**Selection of a crystal from crystals that contain indium by its maximum zone-centre phonon frequency without LO shift**

Among 16 crystals that contain indium, a crystal with a maximum zone-centre phonon frequency without LO shift of 145.56 cm⁻¹, within 20.00 cm⁻¹, is sought. Calculations with PBE in GPAW 26.7.0 are carried out for one candidate after another.

Earlier calculations provide the mean nearest-neighbour distance of every candidate. The values are shown below.

```json
[
  {"candidate": "Cs2InAuBr6", "structure": "I4/mmm", "mean nearest-neighbour distance (Å)": 2.8819},
  {"candidate": "InAgO2", "structure": "P6_3/mmc", "mean nearest-neighbour distance (Å)": 2.1260},
  {"candidate": "ScInHgC2", "structure": "P-4m2", "mean nearest-neighbour distance (Å)": 2.3998},
  {"candidate": "InAlSb2", "structure": "P3m1", "mean nearest-neighbour distance (Å)": 2.7360},
  {"candidate": "AlInSbP", "structure": "Pmm2", "mean nearest-neighbour distance (Å)": 2.5471},
  {"candidate": "Sc2InN3", "structure": "I4/mmm", "mean nearest-neighbour distance (Å)": 2.2316},
  {"candidate": "In4CuAg", "structure": "I422", "mean nearest-neighbour distance (Å)": 2.8810},
  {"candidate": "Al2InAs2N", "structure": "I-4m2", "mean nearest-neighbour distance (Å)": 2.2786},
  {"candidate": "In4As3P", "structure": "Pmm2", "mean nearest-neighbour distance (Å)": 2.6280},
  {"candidate": "YInPd", "structure": "half-Heusler", "mean nearest-neighbour distance (Å)": 2.8911},
  {"candidate": "InBPN", "structure": "P3m1", "mean nearest-neighbour distance (Å)": 1.8270},
  {"candidate": "NaInTe2", "structure": "I4/mcm", "mean nearest-neighbour distance (Å)": 3.0268},
  {"candidate": "AlInBiAs", "structure": "P3m1", "mean nearest-neighbour distance (Å)": 2.6774},
  {"candidate": "NaInS", "structure": "P4/mmm", "mean nearest-neighbour distance (Å)": 2.7054},
  {"candidate": "InAs", "structure": "zinc blende", "mean nearest-neighbour distance (Å)": 2.6730},
  {"candidate": "ScIn3", "structure": "Cu3Au type", "mean nearest-neighbour distance (Å)": 3.2014}
]
```

Earlier results for crystals that contain indium show that those with a larger mean nearest-neighbour distance mostly have a lower maximum zone-centre phonon frequency without LO shift. This was used to guide the choice of candidates.

The calculation for the first candidate, AlInSbP, yields 350.40 cm⁻¹. The last value lies above the target. Moving to a larger mean nearest-neighbour distance, YInPd (2.8911 Å) is calculated, and 149.23 cm⁻¹ is obtained. The target 145.56 cm⁻¹ is thereby met, so this crystal was taken as the one looked for.